Screening crystals that contain oxygen by mean nearest-neighbour distance

The target is a mean nearest-neighbour distance of 1.69 Å, with a tolerance of 0.02 Å. There are 12 crystals that contain oxygen to choose from. Each mean nearest-neighbour distance comes from an r2SCAN calculation in the unnamed plane-wave code. The mean atomic masses of all candidates are known in advance. They are shown below.

| candidate | mean atomic mass (u) |
|---|---|
| LaZrNO2 (Pmma) | 55 |
| HgO (R3m) | 108 |
| Li3PO4 (Pmn2_1) | 14 |
| Y3AlO6 (R3) | 39 |
| Ba3In2S3O3 (Imm2) | 71 |
| BaSrZn2S2O2 (Amm2) | 56 |
| LaAlO3 (cubic perovskite) | 43 |
| SrZrSnPbO6 (F-43m) | 60 |
| Mg4HfSiO8 (F-43m) | 31 |
| Sr6SnO8 (Fm-3m) | 51 |
| TaAgO3 (cubic perovskite) | 67 |
| TaSbO5 (I4mm) | 55 |

Candidates are chosen with one trend in mind. In earlier results for crystals that contain oxygen, those with a higher mean atomic mass mostly show a larger mean nearest-neighbour distance. First, Ba3In2S3O3 is calculated. It gives 2.42 Å. This lies above the target. Next is Li3PO4, whose mean atomic mass is lower, at 14 u. Its result is 1.69 Å. The search is complete after two runs. This crystal meets the target.